The goal was to identify which of 9 films that contain oxygen has an electron affinity of 1.8 eV to within 0.2 eV. For this purpose, the electron affinity was calculated with PBEsol in VASP, one candidate after another. Prior to these calculations, the crystal structures were relaxed with LDA.

For each candidate, the band gap obtained in earlier calculations is given in the table below.

| candidate | crystal structure | film | band gap (eV) |
|---|---|---|---|
| Ge3Se2O4(101) | – | 7 Å, Se at the surface | 0.7 |
| HfO2(100) | – | 9 Å, Hf at the surface | 3.3 |
| NbAlO4(010) | Cmmm | 9.7 Å | 1.5 |
| LaTaO4(001) | P2_1/c | 11.4 Å | 3.9 |
| Ge3S2O4(101) | – | 7 Å, S at the surface | 1.1 |
| Hf3Ti2O10(100) | – | 9 Å, Ti at the surface | 1.5 |
| SiO2(001) | P4_12_12 | 8.6 Å | 3.7 |
| ZrO2(110) | I4_1/amd | 7.0 Å | 3.3 |
| SiGeO4(100) | Pmn2_1 | 6.9 Å | 1.3 |

Earlier results for films that contain oxygen link a larger band gap to a smaller electron affinity in most cases, and this tendency served as a guide in choosing among them. For the first candidate, SiGeO4(100), we obtain an electron affinity of 5.6 eV. This is above the target, so we turned to a crystal with a larger band gap, namely LaTaO4(001) (3.9 eV), which gives 1.8 eV. Its value matches the target of 1.8 eV within the tolerance, so this is the crystal that was sought.